Using SevenNet at the SevenNet-0 level, we calculate the surface energy of 14 films with (10-10) faces one at a time until a value of 0.4 J/m², within 0.1 J/m², is found.

The mean nearest-neighbour distance of each candidate, known from earlier calculations, is listed below.

| candidate | crystal structure | film | mean nearest-neighbour distance (Å) |
|---|---|---|---|
| TiReSi(10-10) | P-62m | 7.9 Å | 2.51 |
| NiRu(10-10) | R-3m | 6.0 Å | 2.48 |
| ZnGaAu(10-10) | P-62m | 18.8 Å | 2.68 |
| Li5Mg(10-10) | P-62m | 4.6 Å | 3.05 |
| TiPdGe(10-10) | P-62m | 15.1 Å | 2.57 |
| Zr2CN(10-10) | R-3m | 5.6 Å | 2.12 |
| CoNi(10-10) | R-3m | 3.5 Å | 2.38 |
| Pd2Si(10-10) | P-62m | 11.2 Å | 2.43 |
| WN(10-10) | wurtzite | 5.0 Å | 1.94 |
| ZrTaC2(10-10) | R-3m | 5.6 Å | 2.13 |
| PtPb(10-10) | NiAs type | 3.7 Å | 2.82 |
| MgZn2(10-10) | P6_3/mmc | 8.9 Å | 2.71 |
| YMgTl(10-10) | P-62m | 6.5 Å | 3.01 |
| FeNi(10-10) | R-3m | 5.0 Å | 2.47 |

Earlier results for films with (10-10) faces indicate that those with a larger mean nearest-neighbour distance mostly have a lower surface energy, and this trend guides the choice of candidates.

The initial calculation, for FeNi(10-10), returns a surface energy of 2.2 J/m².

The result is above the target, so Li5Mg(10-10), with a larger mean nearest-neighbour distance of 3.05 Å, is calculated next and gives 0.4 J/m².

Agreement with 0.4 J/m² is achieved within the tolerance, identifying this crystal as the one sought.